# Identifying a crystal with a target transverse speed of sound among crystals of space group I4/mmm that contain calcium

Which of 8 crystals of space group I4/mmm that contain calcium has a transverse speed of sound of 1.658 km/s, within 0.040 km/s? We calculated the transverse speed of sound with PBE in VASP 6.6.1, one candidate at a time.

For each candidate, the volume per atom is already available from earlier calculations and is given in the table below.

| candidate | volume per atom (Å³) |
|---|---|
| CaGe2 | 22.4 |
| Cs5Ca2As3 | 40.4 |
| Cs2Ca2BrCl5 | 33.6 |
| Sr5Ca3 | 49.9 |
| SrCa2F6 | 14.9 |
| Cs2Ca2Br5Cl | 37.4 |
| K5Ca2P3 | 31.9 |
| Sr3Ca5 | 46.7 |

For crystals of space group I4/mmm that contain calcium, earlier results indicate that the transverse speed of sound is mostly lower where the volume per atom is larger. The search made use of this relation.

1. We began with SrCa2F6, for which the transverse speed of sound is 3.159 km/s.
2. To lower the result, we selected a crystal with a larger volume per atom: Sr3Ca5, at 46.7 Å³. Its calculation yields 1.864 km/s.
3. The value lies above the target. The next candidate, Sr5Ca3, has a larger volume per atom of 49.9 Å³ and gives 1.668 km/s.

As this value matches the target within the tolerance, the search ends with this crystal, after three runs in total.